**Dependence of the in-plane stress of Ti2NiPtSi4 (Pm) on biaxial strain in the (001) plane**

Calculations with PBE in VASP were used to establish at which biaxial strain in the (001) plane the in-plane stress of Ti2NiPtSi4 (Pm) comes to −2.9 GPa, with a tolerance of 0.3 GPa. Only the settings -1.6, -0.8, +0.8 and +1.6 % can be used for the runs.

The first run, at +0.8 %, gave 1.5 GPa. It is known that more stretching needs more tensile stress. Because the current value is too high, −0.8 % was chosen next, and it yielded −1.5 GPa. A linear estimate from the last two results places the target near −1.55 %. The closest available setting is −1.6 %, which gave −2.9 GPa. This lies within the tolerance, and the search was completed.